In this example, the strain along [11-20] under uniaxial stress is sought at which the density of Te (P3_221) reaches 6.670 g/cm³, within 0.005 g/cm³. The question is answered by calculations with PBEsol in VASP 6.6.1. Runs are restricted to a fixed set of settings, namely -1.6, -0.8, 0, +0.8 and +1.6 %.

To begin with, a calculation is made at 0 %. It gives 6.617 g/cm³. So far the result is too low. It is known that stretching a crystal usually lowers its density. Accordingly, −0.8 % is tried next, and 6.642 g/cm³ is obtained.

By a linear estimate through the last two points, about −1.70 % would be needed. The run is therefore made at −1.6 %, the nearest available setting, and gives 6.667 g/cm³. The target is therefore met within the tolerance, and the search ends here after three runs.

All runs described above are listed in the table below, in the order in which they were made.

| strain (%) | density (g/cm³) |
|---|---|
| 0 | 6.617 |
| −0.8 | 6.642 |
| −1.6 | 6.667 |